This search runs through 12 crystals that contain titanium, one calculation at a time, until one has a transverse speed of sound of 3.63 km/s, within 0.10 km/s. All calculations use PET-OMAD-S in UPET 0.3.1. For each of the candidates, the volume per atom is known from previous calculations:

```
candidate       structure  volume per atom (Å³)
TiPtGe       half-Heusler                17.267
TiTaN2              P-6m2                10.080
Ti2TaPd3Ge3          Amm2                15.306
Sc3TiRu4            Im-3m                15.328
Ti3CN2               C2/c                 9.463
TiAlWC             P6_3mc                13.151
TiPtSi       half-Heusler                16.605
TiSi5N8             F-43m                 8.763
ZrTiSiGe               Pm                16.400
TiPdGe       half-Heusler                16.959
TiTa4Ru5           P4/mmm                15.186
TiAu               P4/nmm                16.394
```

Among crystals that contain titanium, a larger volume per atom has mostly gone together with a lower transverse speed of sound in earlier results, and the search makes use of this.

First in line is Ti3CN2, with a result of 5.86 km/s. The last result lies above the target, which calls for a larger volume per atom. The candidate TiTa4Ru5, at 15.186 Å³, yields 2.32 km/s. A linear estimate from the two latest results suggests a volume per atom of roughly 13.068 Å³. Among those not yet tried, TiAlWC is nearest, with 13.151 Å³. Its result is 3.66 km/s. That result lies within the tolerance, which makes this crystal the one being sought. The search ends after three runs.